This section reports on a search for the strain along [001] under uniaxial stress at which Li5SbO5 (C2/m) attains a minimum direct gap of 3.31 eV, with a tolerance of 0.01 eV. All runs use PBEsol in VASP 6.6.1. Calculations can be carried out only at the following settings: -3, -1.5, 0, +1.5 and +3 %.

The initial run was made at +3 % and produced 3.25 eV. The starting setting was the most extreme one available. Its value fell short of the target. Settings on the far side do not exist, so the search moved the other way. With +1.5 %, the value is 3.31 eV. The search is therefore complete, having required two runs in total.